The aim is to find, among 11 crystals that contain yttrium, a crystal whose maximum zone-centre phonon frequency without LO shift is 741.4 cm⁻¹ within 20.0 cm⁻¹. Each candidate is calculated in turn with PET-OMat-S in UPET 0.3.1.

The bulk modulus of each candidate is known from earlier calculations. The values are listed below.

```
candidate    structure  bulk modulus (GPa)
YAl2InN4            Pm                 138
YAu3        Cu3Au type                 111
LiYGe           P6_3mc                  62
YAl7N8          P4/mmm                 204
LiY3Cd2Pd2        R-3m                  50
Y2MgS4           P-6m2                  52
YSc2AlN4            Cm                 167
YCoGe5          P4/mmm                  82
YSc4N5            I4/m                 183
YTi2N         P6_3/mmc                  85
Y4MgScRu2         R-3m                  69
```

Earlier results for crystals that contain yttrium show that those with a higher bulk modulus mostly have a higher maximum zone-centre phonon frequency without LO shift. This guides the choice among the candidates. Starting with LiYGe, the result is 449.2 cm⁻¹. Since the value is too low, YAl2InN4 is taken next for its higher bulk modulus of 138 GPa. The result is 738.2 cm⁻¹. This crystal is the one that was sought. Its value matches the target of 741.4 cm⁻¹ within the tolerance.